Picking one of the crystals that contain chromium by its maximum atomic spin moment

Here we search among crystals. There are 12 crystals that contain chromium to choose from. We want a maximum atomic spin moment of 2.36 μB (within 0.20 μB). Each calculation uses CP2K 2026.2 with LDA and covers one candidate. The crystal structures were relaxed beforehand, with PBE.

The table below lists the density of states near the Fermi level for each candidate. These values come from earlier calculations.

```json
[
  {"candidate": "CrMoB4", "structure": "Immm", "DOS within 0.2 eV of the Fermi level (states/eV per atom)": 0.684},
  {"candidate": "Cr3FeSi4", "structure": "R3", "DOS within 0.2 eV of the Fermi level (states/eV per atom)": 0.755},
  {"candidate": "CrFeO3", "structure": "R32", "DOS within 0.2 eV of the Fermi level (states/eV per atom)": 1.726},
  {"candidate": "Cr2SbP", "structure": "P-6m2", "DOS within 0.2 eV of the Fermi level (states/eV per atom)": 0.792},
  {"candidate": "LaMnCrGe2", "structure": "I-4m2", "DOS within 0.2 eV of the Fermi level (states/eV per atom)": 1.200},
  {"candidate": "CrGeTe2", "structure": "P-3m1", "DOS within 0.2 eV of the Fermi level (states/eV per atom)": 0.360},
  {"candidate": "Cr6GaBi", "structure": "P-6m2", "DOS within 0.2 eV of the Fermi level (states/eV per atom)": 1.128},
  {"candidate": "CrMoC2", "structure": "R-3m", "DOS within 0.2 eV of the Fermi level (states/eV per atom)": 0.520},
  {"candidate": "MnCrO4", "structure": "Cmmm", "DOS within 0.2 eV of the Fermi level (states/eV per atom)": 0.700},
  {"candidate": "TiCr3O6", "structure": "R3", "DOS within 0.2 eV of the Fermi level (states/eV per atom)": 0.418},
  {"candidate": "MnCrO3", "structure": "R3", "DOS within 0.2 eV of the Fermi level (states/eV per atom)": 0.396},
  {"candidate": "CrS2", "structure": "I-42d", "DOS within 0.2 eV of the Fermi level (states/eV per atom)": 0.437}
]
```

Here a rule from crystals that contain chromium helps. As the density of states near the Fermi level goes up, the maximum atomic spin moment mostly goes down in these crystals. We choose accordingly.

1. First up: CrFeO3. We get a maximum atomic spin moment of 0.00 μB.
2. Since the value is too low, a crystal with a lower density of states near the Fermi level is chosen next. This is Cr6GaBi, with 1.128 states/eV per atom, and it gives 0.32 μB.
3. To bring the value up, the next candidate has a lower density of states near the Fermi level: CrMoC2 (0.520 states/eV per atom). The result is 1.92 μB.
4. With the result below the target, the search moved to MnCrO3, whose density of states near the Fermi level is lower at 0.396 states/eV per atom, and obtained 4.25 μB.
5. A linear estimate from the last two results points to a density of states near the Fermi level near 0.497 states/eV per atom. The closest remaining candidate is CrS2, with 0.437 states/eV per atom. Its result is 2.34 μB.

This crystal meets the target, 2.36 μB, and we stop after five runs.